We screened 14 point defects in crystals that contain phosphorus for a change in volume per atom of 2.9 %, within 0.1 %, by calculating one candidate at a time with PET-OMat-S in UPET.

The following table lists the candidates together with their distance to the site's neighbours, taken from earlier calculations.

```
candidate   crystal structure                                                                defect  mean distance to neighbours (Å)
Sc3Ir2RuP3               Amm2                                                              16.7% As                           2.6311
AlGaSbP                   R3m                                            Ge-doped, cell of 28 atoms                           2.5646
GaIn4P5                   R3m                                                                20% Si                           2.5712
SrZn2P2                 P-3m1                                            In-doped, cell of 30 atoms                           2.5877
Al2PN                     R3m                                                              7.69% Ge                           2.4223
Mg2PBr                     Cm                       25% Se, −3% biaxial strain in the (11-20) plane                           2.5918
Ga3In3As5P                 R3                                            Cd-doped, cell of 48 atoms                           2.6163
Ti5Ni4P4                 I4/m                                            Pt-doped, cell of 26 atoms                           2.6442
Al2AsP                   P3m1                                             N-doped, cell of 48 atoms                           2.0621
GaP                  wurtzite                                            Sn-doped, cell of 36 atoms                           2.5236
In2AsP                 Pmn2_1                                            Si-doped, cell of 32 atoms                           2.5821
NbP                      Imm2  Se-doped, +0.75% biaxial strain in the (100) plane, cell of 36 atoms                           2.5993
ZrRuP                   P-62m                                            Sb-doped, cell of 27 atoms                           2.7966
Ga2SbP                   P3m1                                            Si-doped, cell of 36 atoms                           2.4503
```

For point defects in crystals that contain phosphorus, earlier results indicated that the change in volume per atom was mostly larger when the distance to the site's neighbours was larger. The choice of candidates followed this trend.

First, 0.3 % was obtained for Se-doped NbP. Since the value fell short of the target, the next candidate was chosen with a larger distance to the site's neighbours. The calculation for Sb-doped ZrRuP (2.7966 Å) yielded 2.9 %. The search among crystals ended here, as this candidate matched the target within the tolerance.